Finding the share of In replaced by Zn that gives In5As4P (Cm) the wanted lattice parameter c

Using UPET with PET-OMat-S+D3(BJ), I searched for the share of In replaced by Zn at which the lattice parameter c of In5As4P (Cm) comes to 10.43 Å, within 0.01 Å. The settings we could run are 0, 6.67, 10 and 20 %. Nothing in between was computed.

The first calculation, at 6.67 %, gives 10.46 Å.

Above target. To see which way to go, the next run is at 10 %, with 10.43 Å. That is within the tolerance, so the search stops here.